For CdCu2GeSe4 (I-42m), the biaxial strain in the (001) plane that gives a mean nearest-neighbour distance of 2.4310 Å within 0.0010 Å is determined with PBEsol, using Quantum ESPRESSO. Only the settings -2, -1, 0, +1 and +2 % are available for runs.

The search is started at +1 %, where 2.4258 Å is obtained.

Because stretching a crystal usually moves its atoms apart, and the value so far is too low, the search was moved to +2 %. A value of 2.4312 Å was found. The target of 2.4310 Å is met at +2 %, with 2.4312 Å, after two runs.